Matching the band gap of TaNbO5 (I4mm) to a target by changing the pressure

The aim is to find the pressure at which TaNbO5 (I4mm) has a band gap of 1.36 eV, to within 0.01 eV. Calculations use PBEsol in Quantum ESPRESSO 7.5. The choice of setting is limited to 0, 2, 4, 6 and 8 GPa.

We start at 0 GPa. The result is 1.29 eV.

The first run used a setting at one end of the range. Its result was too low. Only settings on one side remain, so the next run uses 4 GPa. It gives 1.36 eV. This is within the tolerance, so the search ends.